**Search over biaxial strain in the (001) plane for a chosen minimum direct gap of CdMoTeO6 (P-42_1m)**

This section looks for the biaxial strain in the (001) plane that gives CdMoTeO6 (P-42_1m) a minimum direct gap of 2.96 eV, within 0.01 eV. All runs use rev-vdW-DF2 in CP2K 2026.2. Calculations are available only at -4.5, -3, -1.5 and 0 %.

Run 1 is at 0 % and gives 3.18 eV. A value that is too high came from the first run. That run used a setting at the end of the range. The remaining candidates all lie on one side. −3 % comes next. The result is 3.04 eV. A straight line through the last two runs reaches the target at about −4.7 %. The nearest available setting is −4.5 %. It gives 2.95 eV. The target of 2.96 eV is reached within the tolerance. The search ends after three runs.